To find the biaxial strain in the (001) plane that brings the band gap of NbCu3Se4 (P-43m) to 1.24 eV within 0.02 eV, a series of LDA calculations was run in GPAW. The geometries used here are those obtained from an earlier relaxation with PBEsol. Calculations are, however, available only at -4.5, -3, -1.5 and 0 %, so the answer must be drawn from these settings alone.

We begin at 0 %, which gives 1.32 eV.

-3 % is taken next, because the first run, made at the outermost setting, returned a value that was too high and so left only one direction open. The value at -3 % is 1.13 eV.

A straight line through the last two runs reaches the target at about -1.3 %. The nearest available setting is -1.5 %, which gives 1.24 eV.

As this is within the tolerance of the target, the search is complete, having required three runs in all.